### Which of the crystals that contain yttrium has the wanted band gap

Goal: among 12 crystals that contain yttrium, find one whose band gap is 1.13 eV within 0.10 eV. Method: PW91 calculations in FLEUR MaX-R8.1, one candidate after another. Before these calculations, the structures had been relaxed with PBEsol, which is a different method.

The table below lists the mean atomic mass of each candidate, which is already known.

| candidate | structure | mean atomic mass (u) |
|---|---|---|
| YAlO3 | cubic perovskite | 32.8 |
| Y3GaC | Pm-3m | 69.7 |
| LaYSc2O6 | R3 | 41.4 |
| YSb | rock salt | 105.3 |
| Cs2YInBr6 | Fm-3m | 94.9 |
| YFe5 | P6/mmm | 61.4 |
| YAlN2 | P4/mmm | 36.0 |
| YZrHf2 | Pmm2 | 134.3 |
| KYSn2O6 | P4/mmm | 46.1 |
| YGaN2 | R-3m | 46.7 |
| YZn5 | P6/mmm | 69.3 |
| RbY2AgF8 | P2/m | 43.6 |

The choice is guided by earlier results for crystals that contain yttrium. In these, the crystals with a higher mean atomic mass mostly have a smaller band gap. Candidate 1 is YZrHf2, with a calculated band gap of 0.00 eV. This is too low, so the next candidate should have a lower mean atomic mass. We take YSb, whose mean atomic mass is 105.3 u. It gives 0.00 eV. To raise the result, we choose a lower mean atomic mass. The candidate Y3GaC (69.7 u) gives 0.00 eV. The result is below the target. The next choice is a crystal with a lower mean atomic mass: KYSn2O6, at 46.1 u. It gives 1.56 eV. From the last two results, a straight line points to a mean atomic mass near 52.6 u. YGaN2 is nearest among those left, with 46.7 u, and gives 1.55 eV. To lower the result, we choose a higher mean atomic mass. The candidate YFe5 (61.4 u) gives 0.00 eV. The search stops after six runs without a result. According to the results so far and the guiding rule, the mean atomic mass of the wanted crystal should lie between 46.7 u and 61.4 u. No candidate left untried lies within this interval. The closest value came from YGaN2: 1.55 eV.